Crystals with the antifluorite structure: selecting by formation energy

Which of these 13 crystals with the antifluorite structure has a formation energy of -0.3092 eV/atom, within 0.0500 eV/atom? Each candidate is calculated in turn, with LDA in GPAW.

The mean atomic mass of each candidate is already known:

| candidate | mean atomic mass (u) |
|---|---|
| Na2Se | 42 |
| Rh2Sb | 109 |
| Co2P | 50 |
| Ca2Pb | 96 |
| K2Se | 52 |
| Al2Pd | 53 |
| Mg2Ni | 36 |
| Cu2Se | 69 |
| Na2S | 26 |
| Mg2Pb | 85 |
| Rh2Bi | 138 |
| Ti2Co | 52 |
| K2S | 37 |

For crystals with the antifluorite structure, a higher mean atomic mass mostly goes with a higher formation energy. We use this to pick the next candidate. Start with Ca2Pb. Result: -0.6159 eV/atom. The last result is too low. So a crystal with a higher mean atomic mass is next: Rh2Sb, with 109 u. It gives -0.2834 eV/atom. The result is within the tolerance. The search ends with this crystal.